Finding the thickness of a film with (110) faces that gives HgSe (zinc blende) a chosen minimum direct gap

The goal is a minimum direct gap of 0.336 eV for HgSe (zinc blende), with a tolerance of 0.040 eV. We vary the thickness of a film with (110) faces and calculate each case with PBE in CP2K 2026.2. Not every setting can be computed. The runs are limited to 4.4, 6.6, 8.9 and 11.1 Å.

The search begins at 8.9 Å, and this run gives 0.605 eV. We are above the target so far. To learn which way to go, we calculate at 6.6 Å as well, which gives 0.692 eV. The last step went the wrong way. The next run is on the other side, at 11.1 Å, and gives 0.324 eV. At 11.1 Å we obtain 0.324 eV, and the target is met. In total the search took three runs.